To settle which biaxial strain in the (001) plane yields a mean nearest-neighbour distance of 1.7939 Å for InBN2 (P-4m2), within 0.0010 Å, a series of PET-OMat-S calculations was run in UPET. Runs are available at -3, -2, -1 and 0 % and at no other settings.

At −2 %, the opening run comes out at 1.7772 Å. So far the result is too low. Physics offers a guide here: stretching a crystal usually moves its atoms apart. Following that hint, the next run uses −1 % and yields 1.7851 Å.

On a linear estimate, the target lies at about +0.1 %. The nearest setting that can be used is 0 %, and it gives 1.7933 Å. This is within the tolerance of the target value, so no further runs are needed.